Our target is a density of 6.34 g/cm³ for Ti5Se4 (I4/m), within 0.02 g/cm³. We vary the pressure and calculate each setting with SOGGA in VASP 6.6.1. We treat the settings as a discrete list: 0, 2.5, 5 and 7.5 GPa. A run at any value outside this list is not possible.

At 0 GPa, our first run yields 5.92 g/cm³. So far the result is too low. We know that pressure raises the density. This points us to 5 GPa, and the run there gives 6.21 g/cm³. The last two runs, joined by a straight line, put the target at about 7.2 GPa. We take 7.5 GPa as the nearest setting and find 6.33 g/cm³. With this value inside the tolerance, the search is complete after three runs.